**Choice of strain along [001] under uniaxial stress for a set uniaxial stress of Zn6Al3GaO12 (Cm)**

This entry seeks the strain along [001] under uniaxial stress at which Zn6Al3GaO12 (Cm) has a uniaxial stress of 2.374 GPa. A deviation of 0.200 GPa is accepted. The runs use MACE-MPA-0 in MACE. The permitted settings are -2, -1, +1 and +2 %. Runs at other settings are not possible.

Run one is at +1 %. It gives 1.200 GPa.

It is known that more stretching needs more tensile stress. The value reached so far is too low. The next run therefore uses +2 %. Its result is 2.362 GPa.

This value counts as a match for the target of 2.374 GPa. The search ends here.